At what pressure does the density of LaScO3 (P3m1) reach 5.54 g/cm³, within 0.03 g/cm³? Calculations with MACE-MPA-0 in MACE are used to answer this. Calculations are available only at 0, 3, 6 and 12 GPa.

The search begins at 0 GPa, with a result of 5.40 g/cm³. It is known that pressure raises the density. With the value so far too low, the search moves to 6 GPa, which yields 5.68 g/cm³. A straight line through the two latest runs meets the target at roughly 3.0 GPa. The next run is therefore at 3 GPa, the nearest available setting, giving 5.55 g/cm³. This meets the target of 5.54 g/cm³ within the tolerance, and no further runs are needed.